Among 8 crystals that contain lithium, we look for one that reaches a density of 5.05 g/cm³, within 0.06 g/cm³, calculating each candidate with r2SCAN in VASP. We start from the mean atomic mass of each candidate, which the table gives:

| candidate | mean atomic mass (u) |
|---|---|
| LiTl2SbI6 (Fm-3m) | 129.9 |
| Li3Pd (I4/mmm) | 31.8 |
| NaLiLa2Hf4O12 (P1) | 60.7 |
| LiYSeO (P3m1) | 47.7 |
| Li3AgF4 (Pm-3m) | 25.6 |
| Li4I3Cl (Pm-3m) | 55.5 |
| LiAsSe2 (P4/mmm) | 60.0 |
| Li5In4 (P-3m1) | 54.9 |

The choice follows a trend from earlier results for crystals that contain lithium: those with a higher mean atomic mass mostly have a higher density. The first candidate, LiYSeO, gives 4.19 g/cm³. Since the value is too low, we choose LiAsSe2, with a higher mean atomic mass of 60.0 u. The calculation gives 5.07 g/cm³. This value meets the target of 5.05 g/cm³, so the search has found its crystal.